Choice of biaxial strain in the (0001) plane for a target density in EuAgBi (P6_3/mmc)

At what biaxial strain in the (0001) plane does EuAgBi (P6_3/mmc) have a density of 9.640 g/cm³, to within 0.008 g/cm³? I find out with calculations in VASP 6.6.1, using PBEsol. For this question I am restricted to runs at 0, +1, +2 and +3 %.

At 0 % the result is 9.793 g/cm³. Because stretching a crystal usually lowers its density, a value that is too high tells me which side to search. I choose +1 % and obtain 9.736 g/cm³.

From the last two runs, a straight line points to about +2.7 %. At +3 %, the nearest available setting, the result is 9.634 g/cm³. With this value inside the tolerance, the search is complete after three runs.